## MgMn3Cd2Te6 (P4/mmm): choice of pressure for a target mean nearest-neighbour distance

PBEsol calculations in GPAW are used to find the pressure that gives MgMn3Cd2Te6 (P4/mmm) a mean nearest-neighbour distance of 2.860 Å. A result within 0.002 Å counts as a match. Calculations can be run at 0, 1, 2 and 3 GPa and at no other settings.

The search starts at 0 GPa. The result there is 2.894 Å.

So far the result is too high. Since pressure usually brings the atoms closer together, the search moves to 1 GPa. The value there is 2.877 Å.

A linear estimate from the last two runs puts the target near 2.0 GPa. The run is made at 2 GPa, the closest available setting. The result is 2.861 Å.

The result meets the target within the tolerance. No further runs are needed.

Each run from the text above appears in the following table. Rows follow the order of the runs.

```json
[
  {"pressure (GPa)": 0, "mean nearest-neighbour distance (Å)": 2.894},
  {"pressure (GPa)": 1, "mean nearest-neighbour distance (Å)": 2.877},
  {"pressure (GPa)": 2, "mean nearest-neighbour distance (Å)": 2.861}
]
```